### Choice of biaxial strain in the (0001) plane for a target strain normal to the plane in Ag2PbAsI (P3m1)

I ask at which biaxial strain in the (0001) plane the strain normal to the plane of Ag2PbAsI (P3m1) reaches 1.7 %, within 0.2 %, and answer it with PBEsol calculations in VASP. I can only run calculations at the following settings: -1.5, -0.75, +0.75 and +1.5 %.

The run at -0.75 % comes first and gives 0.9 %.

I next try -1.5 %, because the current value is too low and a crystal that is stretched in a plane usually gets thinner across it. The run gives 1.7 %.

This is within the tolerance, so I stop here.